Calculations at the LDA level with CP2K were used to find the strain along [1-100] under uniaxial stress for which the density of YB2 (P6/mmm) equals 5.30 g/cm³ to within 0.01 g/cm³. The available settings are restricted to -1.5, -0.75, 0, +0.75 and +1.5 %.

At +1.5 %, a value of 5.25 g/cm³ was obtained. The value obtained so far was too low. Since stretching a crystal usually lowers its density, the search moved to 0 %, which gave 5.30 g/cm³. This result agrees with the target within the tolerance, so that no further runs were required.